## The biaxial strain in the (0001) plane required for a target minimum direct gap in LiF (wurtzite)

To locate the biaxial strain in the (0001) plane that brings the minimum direct gap of LiF (wurtzite) to 7.68 eV (tolerance 0.02 eV), we carried out a series of PBEsol calculations with Quantum ESPRESSO 7.5. Calculations are available only at the following settings: -2, -1, 0, +1 and +2 %.

An initial calculation at +1 % yields 7.51 eV. This is too low, and since the direction of change is not yet known, a second run was made at +2 %. It gives 7.44 eV. The straight line through the last two points meets the target at roughly −1.4 %. We therefore ran −1 %, the nearest available setting, and obtained 7.68 eV. With the target of 7.68 eV reproduced within the tolerance, the search is complete.

The table below summarizes all runs described above, in chronological order.

```json
[
  {"strain (%)": 1, "minimum direct gap (eV)": 7.51},
  {"strain (%)": 2, "minimum direct gap (eV)": 7.44},
  {"strain (%)": -1, "minimum direct gap (eV)": 7.68}
]
```